Which of the germanium-doped crystals reaches the wanted substitution energy

Out of 16 germanium-doped crystals, one with a substitution energy of 1.74 eV is sought, within 0.10 eV. Each candidate is calculated in turn with r2SCAN in VASP.

Earlier calculations give the change in volume per atom for each candidate, as listed below.

```
candidate    crystal structure                      defect  change in volume (%)
ThAl2              cubic Laves  Ge-doped, cell of 24 atoms                  -0.3
MgSiAs2                  I-42d  Ge-doped, cell of 32 atoms                   0.5
Rb3As                 P6_3/mmc  Ge-doped, cell of 24 atoms                   2.1
BPO4                       I-4  Ge-doped, cell of 30 atoms                   9.6
Ga2Te5                    I4/m  Ge-doped, cell of 28 atoms                  -0.1
AlIn3P4                  P-43m  Ge-doped, cell of 32 atoms                   0.9
CaPd2Si2                I4/mmm  Ge-doped, cell of 25 atoms                   0.8
GaAlAs2                   P2/m  Ge-doped, cell of 32 atoms                   0.0
La3Si2                  P4/mbm  Ge-doped, cell of 30 atoms                   0.2
Al2In4SbAs5                 Cm  Ge-doped, cell of 24 atoms                   1.2
Y2PCl3                  P4/mmm  Ge-doped, cell of 24 atoms                   1.4
AlInSbN                    R3m  Ge-doped, cell of 28 atoms                  -2.3
Al2Ga3As2P3                 Cm  Ge-doped, cell of 30 atoms                   0.5
CuBS2                    I-42d  Ge-doped, cell of 32 atoms                   4.9
ZrTiCN                     R3m  Ge-doped, cell of 32 atoms                   3.7
Mg2InSbN4               Pmn2_1  Ge-doped, cell of 32 atoms                  -1.5
```

For germanium-doped crystals, earlier results show that the substitution energy is mostly higher where the change in volume per atom is larger. This helps in choosing which candidate to try.

Ge-doped BPO4 is calculated first. The result is 5.02 eV. The value lies above the target, so the next candidate needs a smaller change in volume per atom. Ge-doped ZrTiCN, with 3.7 %, gives 3.66 eV. That is too high, so the next candidate has a smaller change in volume per atom: Ge-doped Ga2Te5, with -0.1 %. It gives 1.42 eV. Since the value is too low, Ge-doped MgSiAs2 is chosen next for its larger change in volume per atom, 0.5 %. It gives 1.67 eV. This crystal is the one that was looked for, and the search ends after four runs.